## Adjustment of strain along [010] under uniaxial stress to obtain a prescribed density for MgZnSiO4 (Imma)

For MgZnSiO4 (Imma), the strain along [010] under uniaxial stress is varied until the density comes within 0.005 g/cm³ of 4.333 g/cm³, with each setting calculated in MACE at the MACE-MPA-0 level. Runs are restricted to the settings -2.4, -1.2, 0, +1.2 and +2.4 %.

The first run is made at +1.2 % and gives 4.312 g/cm³.

The value obtained so far is too low. Since stretching a crystal usually lowers its density, the next run is made with -1.2 %, which gives 4.358 g/cm³.

The last two runs are joined by a straight line, which meets the target at roughly +0.1 %. A run at 0 %, the nearest available setting, yields 4.335 g/cm³.

This is within the tolerance around the target of 4.333 g/cm³, and the search is ended after three runs.